**Mean nearest-neighbour distance of Hf2TiMoSi2 (P2_1/m) as a function of biaxial strain in the (010) plane**

Sought: the biaxial strain in the (010) plane that gives Hf2TiMoSi2 (P2_1/m) a mean nearest-neighbour distance of 2.617 Å, within 0.001 Å. All runs were made with PBE in GPAW. No settings other than -2.4, -1.2, 0, +1.2 and +2.4 % were considered in the calculations.

The value obtained in the first run, at +1.2 %, is 2.623 Å.

The next run used 0 %, which gave 2.617 Å. This setting was chosen on the side indicated by physics, since stretching a crystal usually moves its atoms apart and the preceding value was too high.

This value lies within the tolerance, so the search was concluded after two runs.